Among 9 crystals that contain fluorine, which one has a minimum direct gap of 11.98 eV, within 0.30 eV? We calculate the minimum direct gap one candidate at a time with G0W0@PBE in VASP. The crystal structures were relaxed beforehand with PBEsol, and these calculations start from those structures.

The table below gives the mean atomic mass, which we already have for each candidate.

| candidate | structure | mean atomic mass (u) |
|---|---|---|
| MgCdF4 | Cmmm | 35 |
| K2MgF4 | I4/mmm | 25 |
| LiBiF6 | R-3 | 41 |
| CsAgF2 | P4/mmm | 70 |
| CaCdF4 | Cmmm | 38 |
| BaSrF4 | R-3m | 50 |
| CdF2 | P3_121 | 50 |
| CaBrF | P4/nmm | 46 |
| Li2HfF6 | P-31m | 34 |

What guides the choice is a trend in earlier results for crystals that contain fluorine: where the mean atomic mass is higher, the minimum direct gap is mostly smaller.

Our first pick is CsAgF2. It comes out at 3.81 eV.

We're below the target, so we pick Li2HfF6, whose mean atomic mass of 34 u is lower. That gives 11.85 eV.

So the search stops here, since this crystal is the one we were after, found after two runs.